Tuning the volume per atom of AlAgS2 (I-42d) by varying the biaxial strain in the (100) plane

This search looked for the biaxial strain in the (100) plane that gave AlAgS2 (I-42d) a volume per atom of 20.55 Å³, within 0.03 Å³. The volume per atom was calculated with PBEsol, using VASP. The only settings at which runs could be carried out were -2, -1, 0, +1 and +2 %.

The first setting tried was 0 %, and the result was 20.67 Å³. At this point the value was too high. From physics, stretching a crystal usually gives it more volume. Following this, −2 % was run next and gave 20.40 Å³. The last two runs, joined by a straight line, pointed to about −0.9 %. Since the nearest available setting was −1 %, the run was made there. It gave 20.54 Å³. This met the target of 20.55 Å³ within the tolerance, so the search was complete.